### Matching a wanted Young's modulus within crystals of space group P-62m

Which of 12 crystals of space group P-62m has a Young's modulus of 122.37 GPa, within 10.00 GPa? The Young's modulus is calculated with MACE-MPA-0 in MACE 0.3.16, one candidate at a time. The table lists the volume per atom of each candidate, as obtained in earlier calculations.

| candidate | volume per atom (Å³) |
|---|---|
| CoMoSi | 12.374 |
| Hf3As2S3 | 20.132 |
| ZrZnSi | 16.834 |
| Ta2WN3 | 10.970 |
| LiY3Se2S3 | 35.795 |
| CaAlCd | 24.215 |
| Zr6ZnSb2 | 21.761 |
| Ni6Si2Ge | 11.308 |
| Ta6As5P | 16.991 |
| FeMoB | 10.248 |
| Al2Pd | 15.412 |
| BaLiP | 25.612 |

Earlier results for crystals of space group P-62m show that a larger volume per atom mostly goes with a lower Young's modulus. This guides the choice among the candidates. For FeMoB, the first candidate, the Young's modulus is 318.30 GPa. To bring the value down, CaAlCd with a larger volume per atom (24.215 Å³) is calculated next: 62.72 GPa. A straight line through the last two results puts the target at a volume per atom of about 20.955 Å³. Of those left, Zr6ZnSb2 comes nearest (21.761 Å³) and gives 128.50 GPa. With the result inside the tolerance of the target, this crystal is the one sought. The search took three runs.